Biaxial strain in the (001) plane required for a target volume per atom in SrCl2 (fluorite)

The question is which biaxial strain in the (001) plane brings the volume per atom of SrCl2 (fluorite) to 28.59 Å³, within 0.08 Å³. Calculations with r2SCAN+D3(BJ)-ATM in the unnamed code answer it. Runs are available only at -2, -1, 0, +1 and +2 %.

Run 1 at -1 % yields 27.71 Å³. The result so far is too low, and stretching a crystal usually gives it more volume. This points to 0 %, which gives 28.12 Å³. By a linear estimate the target lies at about +1.1 %. The next run is at the nearest available setting, +1 %: 28.54 Å³. The target was 28.59 Å³. This result is within tolerance, and the search stops here.